Which biaxial strain in the (001) plane gives Cd2As3I (C2/c) a minimum direct gap of 0.85 eV, to within 0.02 eV? Runs with PBEsol in the unnamed code settle the question. You can run the calculation only at 0, +1.5, +3 and +4.5 %.

The search begins at 0 %, which gives 1.08 eV. The first value is too high, and the setting behind it already lies at the edge of the range. The remaining candidates all lie on one side, and +3 % comes next. It yields 0.85 eV. The value is within the tolerance, and the search ends after two runs.